We are looking for a crystal with an effective hole mass of 0.97 mₑ, within 0.08 mₑ, among 12 crystals that contain indium. The effective hole mass of each candidate is calculated with r2SCAN in VASP, one by one. For the geometry, an earlier relaxation with PBEsol was used. We can start from earlier results, which give the following values of minimum direct gap for the candidates.

| candidate | structure | minimum direct gap (eV) |
|---|---|---|
| LaScInN3 | I4mm | 0.531 |
| AlInP2 | R3m | 2.159 |
| ScZnInO4 | R3m | 2.381 |
| Sc5InN6 | P2/m | 0.900 |
| InAlSb2 | P3m1 | 0.927 |
| ScAlInN3 | Imm2 | 2.631 |
| ZnAlInO4 | R3m | 2.416 |
| AlGa2InSb4 | Cm | 0.412 |
| Al2GaInP4 | Cm | 2.016 |
| GaInO3 | P6_3/mmc | 2.410 |
| Sc6AlInN8 | P-42m | 2.673 |
| Na2ScInF6 | Fm-3m | 2.652 |

Among crystals that contain indium, a larger minimum direct gap has mostly gone together with a larger effective hole mass in earlier results. That helps decide which candidate to try.

1. The first candidate is Sc5InN6, with an effective hole mass of 0.47 mₑ.
2. Since the value falls short, we look for a larger minimum direct gap and choose InAlSb2, with 0.927 eV. Its result is 0.14 mₑ.
3. InAlSb2 breaks the rule of thumb. Its result lies further from the target, which shows that the minimum direct gap alone does not decide the outcome. Since the value falls short, we look for a larger minimum direct gap and choose Al2GaInP4, with 2.016 eV. Its result is 0.30 mₑ.
4. That is too low, so the next pick has a larger minimum direct gap: ScAlInN3, at 2.631 eV. It gives 0.55 mₑ.
5. That falls short of the target, which points to a larger minimum direct gap. The choice is Sc6AlInN8, with a minimum direct gap of 2.673 eV, and it comes out at 3.13 mₑ.
6. The result is above the target, so we turn to a crystal with a smaller minimum direct gap, namely Na2ScInF6 (2.652 eV), which gives 1.01 mₑ.

That matches the target of 0.97 mₑ, so this crystal is the one the search was after.